# Picking out one of the crystals that contain aluminium by its elastic constant C44

Among 12 crystals that contain aluminium, we look for one with an elastic constant C44 of 104 GPa, within 3 GPa. We calculate candidates one by one with PET-OMat-S in UPET.

Previous calculations supply the formation energy for all candidates, which the table shows.

```
candidate   structure  formation energy (eV/atom)
Ti2AlSn      P6_3/mmc                       -0.17
GaAlP2          P-4m2                       -0.52
Ti2AlRu        P4/mmm                       -0.50
TiAl2W         P4/mmm                       -0.15
TiAlMoC         P-3m1                       -0.49
AlInFe2Cu2      P-6m2                        0.08
ZnAlSbTe          R3m                       -0.31
Al2NiCu4          R3m                       -0.09
AlNiCuPt        F-43m                       -0.46
Al2NiRu        P4/mmm                       -0.69
AlGaBi2         I-42d                        0.08
Al10CuW           R-3                       -0.04
```

Earlier results on crystals that contain aluminium point to a trend: where the formation energy is higher, the elastic constant C44 is mostly lower. This trend guides the choice.

We start with AlNiCuPt, whose elastic constant C44 comes out at 95 GPa. We need a higher value, so we choose GaAlP2, with a lower formation energy of -0.52 eV/atom. Its result is 62 GPa. The value for GaAlP2 departs from the target, against expectation. We keep in mind that the formation energy is only a guide, and go on. Since the value lies below the target, we move to a lower formation energy and take Al2NiRu, at -0.69 eV/atom. It yields 105 GPa. So this is the crystal we want. The search takes three runs in total.